Using MACE with MACE-MPA-0, I determine at which biaxial strain in the (001) plane the mean nearest-neighbour distance of Si3Sn (Fmm2) is 2.4445 Å, to within 0.0005 Å. The set of settings I can compute is fixed to -0.5, 0, +0.5 and +1 %, and no other setting can be checked.

The first run, at 0 %, gives 2.4391 Å.

So far the value is too low. It is known that stretching a crystal usually moves its atoms apart. I therefore choose +1 % as the next setting and obtain 2.4446 Å.

This is close enough to 2.4445 Å, so no further run is needed.

Interpolated between the runs, the value of exactly 2.4445 Å lies at about +0.982 %.